What share of Se replaced by Te puts the mean nearest-neighbour distance of Sn3Se4S2 (single layer) at 2.680 Å? Within 0.005 Å is good enough. We try settings one by one with PBEsol in VASP. Runs are possible at 0, 25, 50, 75 and 100 %. That's the full list.

At 100 %, the result is 2.743 Å. That's our starting point. The first run used the extreme setting. Its value came out too high. That leaves one direction. We try 50 % and get 2.677 Å.

Close enough to 2.680 Å. We can stop. If we interpolate between the runs, we'd hit exactly 2.680 Å at about 52.3 %.